Among 11 crystals that contain aluminium, one is sought whose elastic constant C44 lies within 3.0 GPa of 109.5 GPa. The elastic constant C44 is obtained candidate by candidate from PET-OMat-S calculations in UPET. The table below lists the formation energy for each candidate, taken from earlier calculations.

```
candidate    structure  formation energy (eV/atom)
Al2CoPt         P4/mmm                      −0.766
TaAl2Pt         I4/mmm                      −0.311
Al4Ga2SbAs5       P3m1                      −0.351
Al2GaInSb4       P-4m2                      −0.127
AlIn2Sb3         I-4m2                      −0.114
Ta6AlNi           Pm-3                      −0.117
AlCuSiSe4          I-4                      −0.534
Al4CuRu           I422                      −0.315
Al3Ni5Ge2       P4/mmm                      −0.418
ZrAlN2           P-3m1                      −1.193
Al5Ni4Pt        P4/mmm                      −0.709
```

Earlier results for crystals that contain aluminium show that those with a higher formation energy mostly have a lower elastic constant C44. This guides the choice of candidate.

The search begins with AlIn2Sb3, which gives 27.6 GPa. The result falls short of the target. The next candidate is therefore Al5Ni4Pt, whose formation energy is lower at −0.709 eV/atom, and it yields 105.7 GPa. Linear estimation from the last two results points to a formation energy near −0.738 eV/atom. Al2CoPt, whose formation energy is −0.766 eV/atom, is the closest left, and it gives 99.6 GPa. Al2CoPt does not follow the expected tendency: its result moves away from the target, so factors other than the formation energy play a part. With the result below the target, ZrAlN2 follows, having a formation energy of −1.193 eV/atom, which is lower. Its result is 109.9 GPa. As the value meets the target of 109.5 GPa within the tolerance, the search ends with this crystal.